A search through crystals of the Cu3Au type for a specific bulk modulus

We have 9 crystals of the Cu3Au type and want the one whose bulk modulus is 122 GPa, give or take 4 GPa. Each candidate is calculated separately with PBE in Quantum ESPRESSO 7.5.

Here are the mean nearest-neighbour distances of the candidates, taken from calculations done before:

| candidate | mean nearest-neighbour distance (Å) |
|---|---|
| MnZn3 | 2.6912 |
| Ni3Pt | 2.5837 |
| VZn3 | 2.7003 |
| LaIn3 | 3.3923 |
| Fe3Pd | 2.6388 |
| Li3Cd | 2.9742 |
| ScIn3 | 3.2073 |
| ScAl3 | 2.9016 |
| ScGa3 | 2.9122 |

Earlier results for crystals of the Cu3Au type show that those with a larger mean nearest-neighbour distance mostly have a lower bulk modulus. That is a useful guide when choosing the next candidate. The calculation for Fe3Pd, the first candidate, gives 160 GPa. Too high. A larger mean nearest-neighbour distance should help, so ScAl3 is next, with a mean nearest-neighbour distance of 2.9016 Å, and it gives 86 GPa. Fitting a straight line to the last two results gives a mean nearest-neighbour distance of about 2.7738 Å. The remaining candidate closest to that is VZn3 (2.7003 Å), and it comes out at 120 GPa. So this crystal is the one, found after three runs.